The target is a substitution energy of 1.509 eV, within 0.200 eV, and the candidates are 10 vanadium-doped crystals. Calculations with r2SCAN+D3(BJ)-ATM in the unnamed plane-wave code are run for one candidate after another.

The table below lists the change in volume per atom of each candidate, taken from earlier calculations.

```
candidate   crystal structure                     defect  change in volume (%)
K3NaSe2O8               P-3m1  V-doped, cell of 42 atoms                   0.7
TaAs                   I4_1md  V-doped, cell of 36 atoms                  -0.6
ZrHf3Se3S5                 Cm  V-doped, cell of 24 atoms                  -2.1
GaN                  wurtzite  V-doped, cell of 48 atoms                   0.3
HfO2                 P4_2/nmc  V-doped, cell of 48 atoms                   0.2
CaMoO4                 I4_1/a  V-doped, cell of 48 atoms                  -0.3
TiS2                CdI2 type  V-doped, cell of 27 atoms                  -0.9
Sr2ZnMoO6                I4/m  V-doped, cell of 40 atoms                  -1.5
TaW2Si6                  C2/m  V-doped, cell of 45 atoms                  -0.9
GeSnO4                   Cmmm  V-doped, cell of 24 atoms                   0.6
```

For vanadium-doped crystals, earlier results indicate that the substitution energy is mostly lower where the change in volume per atom is larger. The search uses this to decide which candidate to try.

The search begins with V-doped TaAs, which gives 0.404 eV. To bring the value up, the next candidate should have a smaller change in volume per atom. The choice is V-doped TiS2, at -0.9 %, which gives 1.702 eV. The search is complete after two runs, because this crystal matches the target within the tolerance.